**Finding the biaxial strain in the (001) plane at which ZnIn2Se4 (I-4) reaches a target density**

In this protocol the biaxial strain in the (001) plane is varied until the density of ZnIn2Se4 (I-4), calculated with PET-OMAD-S in UPET 0.3.1, matches 5.456 g/cm³ within 0.008 g/cm³. The setup permits computations at 0, +0.75, +1.5 and +2.25 %, and no further settings are included in the series.

At 0 %, the starting point of the search, the result is 5.479 g/cm³. As the current result is too high and stretching a crystal usually lowers its density, the search continues on the side this indicates, with +1.5 %. That run gives 5.404 g/cm³. A straight line through the last two runs reaches the target at about +0.46 %. The nearest available setting is +0.75 %, and there the calculation gives 5.440 g/cm³. The target of 5.456 g/cm³ is bracketed by the results for 0 % and +0.75 %, two neighbouring settings, but both remain outside the tolerance. Of the two, +0.75 % comes closest with 5.440 g/cm³. Linear interpolation suggests that the target would be met at about +0.44 %.